We are looking for a crystal among 15 films that contain silicon whose work function is 4.306 eV, to within 0.060 eV. Each candidate is calculated with r2SCAN in the unnamed code, one after the other.

For each candidate, the mean nearest-neighbour distance is known from previous calculations, as listed below.

```
candidate        crystal structure                     film  mean nearest-neighbour distance (Å)
HfTa2Si6(001)                 C222                   19.9 Å                               2.5829
NiPtSi2(010)                Pmn2_1                    5.4 Å                               2.3110
WMo3Si2Ge2(100)                  –   10 Å, W at the surface                               2.5047
MoSiC2(11-20)                 P3m1                    4.7 Å                               1.8598
TiSi2(001)                    Fddd                    8.5 Å                               2.4896
LaPt2Si2(110)               P4/nmm                    6.4 Å                               2.5628
SnGeSiC(11-20)                 R3m                    9.4 Å                               2.0527
Si6GeC(11-20)                  R3m                    7.4 Å                               2.1623
TiRu2Si(110)               Heusler                    6.3 Å                               2.5237
CuIr3Si2(100)                    –   8 Å, Cu at the surface                               2.4070
TaWSi4(010)                   Cmmm                   12.0 Å                               2.5520
ScNbSi2(010)                Pmc2_1                   15.6 Å                               2.5257
WMoSi4(100)                   Cmmm                    6.7 Å                               2.5384
TiNi8Si2Ge(010)                  –  10 Å, Ti at the surface                               2.3038
Pt2SiGe(100)                  Pmma                    9.9 Å                               2.4443
```

Among films that contain silicon, a larger mean nearest-neighbour distance has mostly gone together with a smaller work function in earlier results. That trend helps decide which candidate to try next. Our first calculation was for WMo3Si2Ge2(100). Its work function is 4.407 eV. That is too high, so the next candidate should have a larger mean nearest-neighbour distance. We chose TaWSi4(010), whose mean nearest-neighbour distance is 2.5520 Å, and it gives 4.293 eV. With this value inside the tolerance, the search is complete and this crystal is the answer.